### Finding the biaxial strain in the (010) plane that gives Nb4Zn3Al6Si3 (Pmm2) the mean nearest-neighbour distance I want

To find the biaxial strain in the (010) plane at which Nb4Zn3Al6Si3 (Pmm2) has a mean nearest-neighbour distance of 2.6182 Å (within 0.0005 Å), I ran a series of PBEsol calculations with VASP. The calculations can only be done at -1, 0, +1 and +2 %, not at values in between.

The first run, at 0 %, gives 2.6216 Å. Because stretching a crystal usually moves its atoms apart, a result that is too high points toward -1 %. Running that setting gives 2.6181 Å. That meets the target within the tolerance, so we can stop here.